## Finding the strain along [001] under uniaxial stress that gives MgCdTe2 (P4/mmm) the wanted mean nearest-neighbour distance

We want to find the strain along [001] under uniaxial stress at which MgCdTe2 (P4/mmm) has a mean nearest-neighbour distance of 2.915 Å, within 0.003 Å. The runs are done with LDA in Quantum ESPRESSO. Keep in mind that calculations are available only at -1.5, -1, -0.5 and 0 %, so the answer has to be one of these settings.

The first run, at 0 %, gives 2.951 Å. So far the result is too high. Recall that stretching a crystal usually moves its atoms apart. Following that, we try -0.5 % next and obtain 2.940 Å. A straight line through the last two runs reaches the target at about -1.64 %. The nearest available setting is -1.5 %, which gives 2.910 Å. The results at -1.5 % and -0.5 % lie on either side of the target. A run at -1 %, between the two, gives 2.925 Å. We have run out of settings. The results for -1.5 % and -1 %, two neighbours in the list, bracket the target of 2.915 Å, but each misses it by more than the tolerance allows. The nearer one is -1.5 % with 2.910 Å. Linear interpolation between the two suggests a value of about -1.33 % would hit the target.